## Looking through point defects in crystals that contain manganese for a crystal of the right defect formation energy

Out of 12 point defects in crystals that contain manganese, which one has a defect formation energy of 1.780 eV, to within 0.300 eV? I calculated the candidates one by one with PBE in Quantum ESPRESSO.

From earlier calculations, the maximum shift of a host atom of each candidate is already known:

```json
[
  {"candidate": "Mn3Zn2O8", "crystal structure": "P6_3mc", "defect": "O vacancy (next to 3 Mn and 1 Zn), cell of 25 atoms", "max. shift of a host atom (Å)": 0.492},
  {"candidate": "V2Mn2O7", "crystal structure": "C2/m", "defect": "O vacancy (2-fold site), cell of 32 atoms", "max. shift of a host atom (Å)": 0.444},
  {"candidate": "Mn2FeIr", "crystal structure": "Heusler", "defect": "Ir vacancy, cell of 31 atoms", "max. shift of a host atom (Å)": 0.149},
  {"candidate": "MnAuSn", "crystal structure": "half-Heusler", "defect": "Sn-on-Mn antisite, cell of 24 atoms", "max. shift of a host atom (Å)": 0.073},
  {"candidate": "CaMnSi", "crystal structure": "P4/nmm", "defect": "Ca vacancy, cell of 23 atoms", "max. shift of a host atom (Å)": 0.154},
  {"candidate": "Sr2MnO4", "crystal structure": "I4/mmm", "defect": "Cu interstitial, cell of 29 atoms", "max. shift of a host atom (Å)": 0.247},
  {"candidate": "Mn2In2O7", "crystal structure": "Fd-3m", "defect": "Mn vacancy, cell of 43 atoms", "max. shift of a host atom (Å)": 0.570},
  {"candidate": "MnCoNiSn", "crystal structure": "F-43m", "defect": "Ni-on-Mn antisite, cell of 32 atoms", "max. shift of a host atom (Å)": 0.026},
  {"candidate": "Nb2MnCoSb2", "crystal structure": "R3m", "defect": "Nb vacancy (10-fold site), cell of 23 atoms", "max. shift of a host atom (Å)": 0.081},
  {"candidate": "MnSiO4", "crystal structure": "Cmmm", "defect": "Mn vacancy, cell of 35 atoms", "max. shift of a host atom (Å)": 0.167},
  {"candidate": "MnPd", "crystal structure": "P4/mmm", "defect": "Mn-on-Pd antisite, cell of 32 atoms", "max. shift of a host atom (Å)": 0.063},
  {"candidate": "SrMn2As2", "crystal structure": "P-3m1", "defect": "As vacancy, −1.6% biaxial strain in the (0001) plane, cell of 29 atoms", "max. shift of a host atom (Å)": 0.368}
]
```

Earlier results for point defects in crystals that contain manganese suggest that a larger maximum shift of a host atom usually goes with a higher defect formation energy, and we use that to guide the choice.

The first candidate, the Ir vacancy in Mn2FeIr, gives 2.299 eV. The value is above the target. A crystal with a smaller maximum shift of a host atom is needed, so I took the Nb vacancy in Nb2MnCoSb2 (maximum shift of a host atom of 0.081 Å), and it gives 2.455 eV. The result for the Nb vacancy in Nb2MnCoSb2 moved away from the target, against the rule of thumb, so the maximum shift of a host atom is not the only thing that matters here. Since the result is too high, I moved to a crystal with a smaller maximum shift of a host atom, namely the Ni-on-Mn antisite in MnCoNiSn (0.026 Å), which gives 0.338 eV. The linear estimate from the last two results is a maximum shift of a host atom of roughly 0.063 Å. The Mn-on-Pd antisite in MnPd, with 0.063 Å, is the closest of those left, and its result is 1.821 eV. So this is the one, and the search ends after four runs.